### The pressure required for a set mean nearest-neighbour distance in MnNi (CsCl type)

The task is to determine the pressure that brings the mean nearest-neighbour distance of MnNi (CsCl type) to 2.4827 Å, allowing a deviation of 0.0030 Å. Each run is a PBE calculation in GPAW. Consider only 0, 5, 10 and 15 GPa, since runs at any other setting are not possible here.

Start with 5 GPa. The result is 2.5025 Å. The current result is too high. It is known that pressure usually brings the atoms closer together. The search therefore moves to 10 GPa, which gives 2.4808 Å. The tolerance is satisfied, and the search is complete. An interpolation between the calculated points places an exact 2.4827 Å at roughly 9.56 GPa.